# The lattice parameter a of KHF2 (I4/mcm) as a function of pressure, and where it hits the target

At which pressure does the lattice parameter a of KHF2 (I4/mcm) reach 5.4664 Å, within 0.0200 Å? We answer this with PBEsol calculations in VASP. We can only run the calculations at 0, 4, 8 and 16 GPa.

We start at 16 GPa and get 5.2296 Å. So far the result is too low. We know that pressure usually shortens the lattice parameters, so the next run uses 8 GPa. It gives 5.3564 Å. From the last two runs, a linear estimate points to 1.1 GPa. Rounding to the nearest available setting, we run at 0 GPa and obtain 5.6219 Å. The linear estimate from the last two runs puts the target near 4.7 GPa. We run at 4 GPa, the closest setting available, and get 5.4576 Å. The result matches the target within the tolerance, so we stop here.